## A search over the pressure for a chosen density of Nb2AsP (Pc)

The question here is which pressure brings the density of Nb2AsP (Pc) to 7.353 g/cm³ within 0.020 g/cm³, and we address it with PBE in CP2K 2026.2. Because the runs could be performed only at 0, 3, 6 and 12 GPa, the search for the wanted value is restricted to these settings.

We begin at 6 GPa, which yields 7.397 g/cm³. The value so far was too high. Because pressure raises the density, the next run used 3 GPa, which gave 7.281 g/cm³. The target of 7.353 g/cm³ falls between the results for 3 GPa and 6 GPa, and since no setting lies between these two, the search stops here without success. Of the pair, 6 GPa comes closest, at 7.397 g/cm³. A linear estimate between the two gives about 4.9 GPa.